### Matching a target effective hole mass among crystals of space group R3m

Which of 8 crystals of space group R3m has an effective hole mass of 0.4 mₑ, within 0.1 mₑ? The effective hole mass is calculated for one candidate at a time, with PBEsol in Quantum ESPRESSO. For each candidate, the band gap is already available from earlier calculations.

```
candidate    band gap (eV)
InAsO3                2.56
Ti4NiPt3Ge4           0.84
Al3InSb4              0.78
Al2In3P5              1.15
Li3VTe3S              0.70
Sc3PO7                4.70
GePb4Te4Se            0.43
NaLiNb2O6             2.53
```

For crystals of space group R3m, earlier results suggest that the band gap and the effective hole mass tend to rise together. Candidates with a larger band gap are therefore expected to have a larger effective hole mass.

We start with Ti4NiPt3Ge4, which gives 0.8 mₑ. To bring the value down, the search moves to a smaller band gap. With 0.43 eV, GePb4Te4Se is chosen, and it gives 0.2 mₑ. A linear estimate based on the last two results points to a band gap of about 0.57 eV, and Li3VTe3S, the nearest remaining candidate at 0.70 eV, yields 0.8 mₑ. The search ends here without a match. From the results so far and the rule that guided the search, the wanted crystal should have a band gap between 0.43 eV and 0.70 eV, but none of the untried candidates falls in that range. The closest result came from GePb4Te4Se, at 0.2 mₑ.